**How the strain along [100] under uniaxial stress sets the uniaxial stress of CoPt3Si3Ge (Pm)**

This section asks which strain along [100] under uniaxial stress gives CoPt3Si3Ge (Pm) a uniaxial stress of −1.66 GPa, within 0.30 GPa. Each run is a PET-OMat-S calculation in UPET 0.3.1. The choice is restricted to the settings -1.5, -0.75, +0.75 and +1.5 %, since runs are possible at these values only.

We start at +0.75 %, which gives 1.07 GPa. So far the value is too high. Since more stretching needs more tensile stress, the next run moves to the side that this points to, with −0.75 %, and gives −1.11 GPa. Going the right way, but not yet far enough, we take the next run at −1.5 % and obtain −2.49 GPa. Between −1.5 % and −0.75 %, which sit next to each other among the available settings, the result crosses the target of −1.66 GPa. Neither one falls within the tolerance, though, so the search stops without a match. −0.75 % comes closest with −1.11 GPa, and a straight line between the two would hit the target near −1.05 %.